Crystals that contain arsenic: picking a crystal by its estimated Vickers hardness

Among 9 crystals that contain arsenic, you look for an estimated Vickers hardness of 4.0 GPa, with a tolerance of 0.1 GPa. The calculations run one by one in SIESTA with PBEsol+D3(BJ).

Earlier calculations give the bulk modulus for every candidate. We collect these values in the following table.

| candidate | structure | bulk modulus (GPa) |
|---|---|---|
| InAs | wurtzite | 60 |
| In3AsPN | Imm2 | 81 |
| In3As2P | Imm2 | 63 |
| Ga3AsPN | Imm2 | 97 |
| GaAs | wurtzite | 71 |
| Ga2AsP | P3m1 | 79 |
| Al3As2P | Imm2 | 79 |
| Al5As2P3 | I-4m2 | 83 |
| GaAs | Pa-3 | 74 |

The choice follows a trend from earlier results for crystals that contain arsenic. Where the bulk modulus is higher, the estimated Vickers hardness is mostly higher as well. GaAs (Pa-3) comes first, with an estimated Vickers hardness of 6.8 GPa. The result lies above the target. You move to a lower bulk modulus and pick In3As2P (63 GPa), which yields 4.3 GPa. Joining the last two results by a straight line, you expect the target at a bulk modulus of about 62 GPa. You pick InAs (wurtzite), at 60 GPa, and get 3.8 GPa. None of the untried candidates has a bulk modulus between 60 GPa and 63 GPa, the range that the results and the search rule point to. The search therefore ends without a match after three runs. The closest value comes from InAs (wurtzite): 3.8 GPa.